For Sc3GaO6 (R3), the effective hole mass depends on the pressure. The aim is an effective hole mass of 1.021 mₑ, within 0.020 mₑ. We calculate it with PBEsol in VASP. Only the settings 0, 5, 10 and 20 GPa can be computed. Values between them are not available.

We begin at 0 GPa. The result is 1.335 mₑ. The value from the first run is too high. That run used the outermost setting, so nothing lies further in that direction. We therefore turn to 10 GPa, and obtain 1.143 mₑ. A straight line through the two latest results suggests about 16.4 GPa. Since 20 GPa is the nearest setting, we run there. It gives 1.035 mₑ. The target is reached at 20 GPa, with 1.035 mₑ. In total, three runs were needed.